One at a time, candidates from 10 gold-doped crystals that contain selenium are calculated with PET-OMAD-S in UPET, until one shows a change in volume per atom of -2.07 % within 0.10 %. For each candidate, the distance to the site's neighbours is already known from earlier calculations:

| candidate | crystal structure | defect | mean distance to neighbours (Å) |
|---|---|---|---|
| Pb2TeSe | Pm | Au-doped, cell of 24 atoms | 2.9342 |
| Mg2HgTe2Se | I-4m2 | Au-doped, cell of 30 atoms | 2.6972 |
| PdSe2 | Pa-3 | Au-doped, cell of 24 atoms | 2.6732 |
| HgSn2Pb3Se6 | P-1 | Au-doped, cell of 36 atoms | 2.9211 |
| InCuSe2 | I-42d | Au-doped, cell of 32 atoms | 2.5603 |
| SnPbSe2 | P1 | Au-doped, cell of 24 atoms | 2.9182 |
| ZnCd3SeS3 | Ima2 | Au-doped, cell of 32 atoms | 2.4729 |
| Sn4Pb2Te3Se3 | P2/m | Au-doped, cell of 24 atoms | 2.9457 |
| PdSe | P4_2/m | Au-doped, cell of 32 atoms | 2.4839 |
| Mg2Pb4SeS5 | P3m1 | Au-doped, cell of 36 atoms | 2.8785 |

In earlier results for gold-doped crystals that contain selenium, distance to the site's neighbours and change in volume per atom have mostly moved in opposite directions, a larger distance to the site's neighbours going with a smaller change in volume per atom. This helps decide which candidate to try.

Starting with Au-doped PdSe2, the change in volume per atom comes out at 1.57 %. That is too high, so a crystal with a larger distance to the site's neighbours comes next: Au-doped Sn4Pb2Te3Se3, whose distance to the site's neighbours is 2.9457 Å. It gives -2.10 %. That matches the target of -2.07 %, and the search stops with this crystal.